Screening crystals that contain silicon for a chosen maximum zone-centre phonon frequency without LO shift

Which of 9 crystals that contain silicon has a maximum zone-centre phonon frequency without LO shift of 462 cm⁻¹, within 20 cm⁻¹? We calculate the maximum zone-centre phonon frequency without LO shift one candidate at a time with PBE in VASP. Each candidate's mean atomic mass is given here:

| candidate | mean atomic mass (u) |
|---|---|
| SiGe (R3m) | 50 |
| ZnSiN2 (P3m1) | 30 |
| Si6SnC (R3m) | 37 |
| Si6SnC (P-42m) | 37 |
| Ru2SiGe (Heusler) | 76 |
| Si2SnC (Fmm2) | 47 |
| NiAuSi4 (P4/mmm) | 61 |
| SnSiO4 (I-4) | 35 |
| GeSiC2 (P6_3mc) | 31 |

In crystals that contain silicon, a lower maximum zone-centre phonon frequency without LO shift mostly goes with a higher mean atomic mass, according to earlier results. This guides the search.

The search begins with Ru2SiGe. The result is 261 cm⁻¹. That falls short. A lower mean atomic mass should help, so we take NiAuSi4 with 61 u. It yields 330 cm⁻¹. Fitting a straight line to the last two results points to about 32 u in mean atomic mass. Among those left, GeSiC2 is nearest with 31 u. Its result is 856 cm⁻¹. The linear estimate is a mean atomic mass of about 53 u. The closest remaining candidate is SiGe, at 50 u, which gives 449 cm⁻¹. That is the crystal we were after. The search ends.